At which biaxial strain in the (001) plane does the minimum direct gap of Si3Ge3N8 (Cc) reach 3.07 eV, within 0.04 eV? This is answered by calculations with PBE in Quantum ESPRESSO 7.5. The setting can take only the values -1.2, 0, +1.2 and +2.4 %, and each run uses one of these.

We begin at +2.4 %, which yields 2.74 eV. An extreme setting was used first, and the value it produced is below the target. Because no setting lies further out, the search proceeds inward to 0 %, which gives 3.32 eV. The last two results, joined by a straight line, meet the target at about +1.0 %. At +1.2 %, the available setting closest to this, the result is 3.05 eV. Since this value is within the tolerance, no further run is needed. In total, the search took three runs.